Our target is a band gap of 2.762 eV for MgGeN2 (Pna2_1), with a tolerance of 0.060 eV. The quantity to vary is the share of Ge replaced by Si. Calculations are done with PBEsol in VASP. Runs are possible only at the settings 0, 25, 50, 75 and 100 %.

Step 1: run at 50 %. The value is 3.414 eV. We are above the target. To find the direction, we make a second run at 100 %. It yields 4.056 eV. The value moved away from the target. So the next run is at 25 %, in the opposite direction. The result is 3.122 eV. We are closer, but still short of the target. We push on to 0 % and get 2.764 eV. The result agrees with the target 2.762 eV within the tolerance. We stop after four runs.